The effective hole mass of TiWO5 (Cc) depends on the biaxial strain in the (100) plane, and PBE runs in VASP are used to find where it reaches 3.32 mₑ, within 0.01 mₑ. The workflow accepts 0, +0.8, +1.6 and +2.4 % as settings and no others.

The initial run is made at 0 % and gives 3.42 mₑ. With the first run at an end of the range and its value too high, only one direction is left to explore. The workflow continues with +1.6 %: 3.25 mₑ. The last two runs define a straight line that meets the target at about +0.94 %. The nearest possible setting, +0.8 %, yields 3.31 mₑ. The result matches the target 3.32 mₑ within the tolerance, so no further runs are needed.